For TaVSiC (R3m) we ask which strain along [0001] under uniaxial stress gives a uniaxial stress of 1.9 GPa within 0.3 GPa. The answer comes from a series of PBE calculations carried out in VASP 6.6.1. Only -2, -1, +1 and +2 % can be chosen as settings for a run.

The starting run at -2 % comes out at -3.1 GPa.

At this point the value is too low. Recall that more stretching needs more tensile stress. Following this, we move to +1 %, which gives 1.7 GPa. This matches the target of 1.9 GPa within the tolerance, so the search stops after two runs.